The question is at which strain along [100] under uniaxial stress the density of PtSi2SnC2 (Imm2) reaches 7.461 g/cm³, within 0.008 g/cm³. I answered it with PBE calculations in CP2K. I can only run it at -1, 0, +1 and +2 %.

At +1 %, the first result is 7.507 g/cm³. The current value is too high. The relevant fact here is that stretching a crystal usually lowers its density. Following it, the next setting is +2 %. That run gives 7.457 g/cm³. This one is within the tolerance. The search is finished.